Search over biaxial strain in its plane for a target electron affinity of Ga4Se3S (single layer)

I wanted to find the biaxial strain in its plane at which the electron affinity of Ga4Se3S (single layer) reaches 3.783 eV, within 0.010 eV, using PBEsol calculations in VASP. The available settings are limited to -1, -0.5, 0, +0.5 and +1 %, and I have no runs at any other value.

The first run, at −0.5 %, gave 3.740 eV. With the value too low and only one run done, I chose +0.5 % as a probe. It gave 3.895 eV. From a straight line through the last two runs I expected the target near −0.22 %. The run at 0 %, the nearest setting, gave 3.815 eV. This search stops without a setting that meets the tolerance. The target of 3.783 eV falls between the results of the adjacent settings −0.5 % and 0 %, and neither is close enough. The best available is 0 %, which gave 3.815 eV. A linear estimate between them places the target at about −0.21 %.